Cd3TeSe2 (Cmc2_1): locating a target mean nearest-neighbour distance as a function of strain along [100] under uniaxial stress

The strain along [100] under uniaxial stress required for the mean nearest-neighbour distance of Cd3TeSe2 (Cmc2_1) to reach 2.6602 Å, within a tolerance of 0.0007 Å, is located by a series of PBEsol runs in the unnamed code. The accessible settings were limited to -3.6, -2.4, -1.2 and 0 %, and no intermediate values were considered.

At 0 %, a value of 2.6648 Å is obtained.

Because stretching a crystal usually moves its atoms apart and the current value was too high, -2.4 % was chosen for the next run, giving 2.6551 Å.

The target is estimated at roughly -1.1 % by a straight line through the last two points. The calculation is performed at the nearest available setting, -1.2 %, giving 2.6597 Å.

The result falls within the tolerance, and the search was terminated at this point.